Here the aim is to adjust the pressure until the volume per atom of ZrTiO4 (P-4m2) comes within 0.1 Å³ of 9.8 Å³. Each run is a calculation with PBEsol in VASP 6.6.1. The calculations can be carried out only at the following settings: 0, 3, 6 and 12 GPa.

The first run, at 0 GPa, gives 10.4 Å³. The current value is too high. From physics we expect the following: pressure lowers the volume per atom. Following this, we continue with 3 GPa and obtain 10.2 Å³. The last step went in the right direction but not far enough, so we go further, to 6 GPa. This gives 10.1 Å³. Assuming a straight line through the two most recent points, we expect the target at about 15.0 GPa. The run at 12 GPa, the nearest available setting, gives 9.8 Å³. This is within the tolerance of the target, so the search ends here after four runs.